# Selecting from films with (11-20) faces by surface energy

We search 13 films with (11-20) faces for a surface energy of 1.223 J/m² within 0.090 J/m², calculating each candidate separately with PET-OMAD-S in UPET.

The table below shows the mean nearest-neighbour distance of each candidate, as found in earlier calculations.

```
candidate         crystal structure    film  mean nearest-neighbour distance (Å)
Li5Mg(11-20)                  P-6m2   4.6 Å                               2.9498
MoP(11-20)                  WC type  11.3 Å                               2.4087
AlCu(11-20)                 WC type   8.3 Å                               2.4666
HfTiC(11-20)                    R3m   6.3 Å                               2.0758
Mg2Sn2As3(11-20)                R3m   4.0 Å                               2.7007
ScVNO(11-20)                    R3m   6.0 Å                               1.9655
Ga3SbAsP(11-20)                P3m1   4.1 Å                               2.3944
HfTiCN(11-20)                   R3m   7.8 Å                               2.0749
CaSi2(11-20)              CdI2 type  15.5 Å                               2.5866
BeGeAs2(11-20)                  R3m   5.7 Å                               2.2725
HfVN2(11-20)                  P-6m2   5.9 Å                               1.9896
ScTlS2(11-20)              P6_3/mmc   7.6 Å                               2.5870
Ga2SbAs(11-20)                  R3m   4.2 Å                               2.4642
```

Earlier results for films with (11-20) faces show that those with a larger mean nearest-neighbour distance mostly have a lower surface energy. This guides the choice among the candidates. For HfTiCN(11-20), the first candidate, the calculation yields 3.314 J/m². Since the value is too high, we move to a larger mean nearest-neighbour distance and calculate Mg2Sn2As3(11-20) (2.7007 Å), which yields 0.450 J/m². A linear estimate through the last two results gives a mean nearest-neighbour distance of about 2.5318 Å for the target. CaSi2(11-20), at 2.5866 Å, comes closest among those left and yields 0.748 J/m². The last two results, joined by a straight line, point to a mean nearest-neighbour distance of about 2.4047 Å. Of the candidates left, MoP(11-20) lies closest with 2.4087 Å. It gives 2.538 J/m². That is too high, so the next candidate has a larger mean nearest-neighbour distance: AlCu(11-20), at 2.4666 Å. It gives 1.253 J/m². With this result inside the tolerance, the search is complete.